### Finding the biaxial strain in its plane that gives HfSeS (single layer) a set film height

Target: a film height of 3.32 Å for HfSeS (single layer), within 0.01 Å. Calculations with r2SCAN in VASP 6.6.1 search over biaxial strain in its plane. Only the settings -1, 0, +1 and +2 % are available for runs.

Starting at 0 % gives 3.28 Å. That is too low, and one run does not show which way to go. A second run at -1 % gives 3.32 Å. This is within tolerance of the target, 3.32 Å, and the search ends after two runs.